Looking for the biaxial strain in the (010) plane that gives KTaCu2Se4 (Ama2) the wanted density

Task: tune the biaxial strain in the (010) plane until KTaCu2Se4 (Ama2) has a density of 5.257 g/cm³, within 0.010 g/cm³. All runs are PET-MAD-S 1.6 in UPET 0.3.1. The available settings are limited to -2, -1, 0, +1 and +2 %, and the answer must be sought among these.

First run at -2 %: 5.370 g/cm³. -1 % is the next setting to try, since the current value is too high and stretching a crystal usually lowers its density. It comes out at 5.310 g/cm³. From a straight line through the two latest results, the target should be near -0.1 %. At 0 %, the closest option, the result is 5.251 g/cm³. Close enough to 5.257 g/cm³, so we're done.